Among 11 crystals of space group P3m1 that contain sulfur, a crystal with a transverse speed of sound of 1.04 km/s, within 0.05 km/s, was sought. Candidates were calculated one after another using PBEsol in GPAW.

Values of mean atomic mass, available in advance for all candidates, are listed here.

```
candidate   mean atomic mass (u)
Cd2HgTeS2                  102.9
HgPb2TeS2                  134.5
LiInS2                      46.5
LiAlS2                      24.5
Mg2HgTe2S                   89.4
Cd2Hg2SeS3                 100.1
Zn2HgSeS2                   79.1
LiGaS2                      35.2
CdSiCS                      46.1
ZnCdHgS3                    79.1
Ge2SnS3                     60.0
```

The choice was guided by earlier results for crystals of space group P3m1 that contain sulfur: in most of them, a higher mean atomic mass came with a lower transverse speed of sound.

The first calculation, for CdSiCS, gave 3.58 km/s. Since the last result exceeded the target, HgPb2TeS2 was tried next, as its mean atomic mass of 134.5 u was higher. It gave 1.02 km/s. This crystal met the tolerance, and the search ended with it. In total, two runs were made.